## Reaching a chosen mean nearest-neighbour distance in ReMoSe2S2 (single layer) by adjusting biaxial strain in its plane

Calculations with PET-OMat-S in UPET 0.3.1 are used to determine the biaxial strain in its plane at which the mean nearest-neighbour distance of ReMoSe2S2 (single layer) comes to 2.4391 Å, within a tolerance of 0.0007 Å. Runs can be made at -1.6, -0.8, 0, +0.8 and +1.6 %, but not at values in between or beyond these.

A first calculation at −0.8 % returns 2.4358 Å. The result up to this point is too low. It is known that stretching a crystal usually moves its atoms apart, so the setting has to be shifted accordingly, and with 0 % the calculation gives 2.4394 Å. With this result inside the tolerance, the search stops, having taken two runs in total. The runs, interpolated, put the setting for exactly 2.4391 Å at approximately −0.067 %.